The aim is to find, among 10 crystals of space group I4/mmm, a crystal with a mean nearest-neighbour distance of 3.391 Å within 0.030 Å. Candidates are calculated one after another with r2SCAN in VASP.

The candidates and their known values of the mean atomic mass are given below.

```
candidate   mean atomic mass (u)
La2MgO4                       52
BaCaPd4Sb4                   109
Mg2CuCl2O2                    31
Y2Ti2S2O5                     38
Ag3Pt4                       158
La2Bi                        162
CaSe2                         66
Al2Pt                         83
Na2HgS2                       62
YbPd2Pb2                     160
```

Earlier results indicate that, for crystals of space group I4/mmm, the mean nearest-neighbour distance is mostly larger where the mean atomic mass is higher. The choice of candidates follows this pattern.

For Mg2CuCl2O2, the first candidate, the calculated mean nearest-neighbour distance is 2.212 Å.

To bring the value up, the search moves to a higher mean atomic mass. With 162 u, La2Bi is chosen, and it gives 3.372 Å.

With this result, the search has found its crystal after two runs.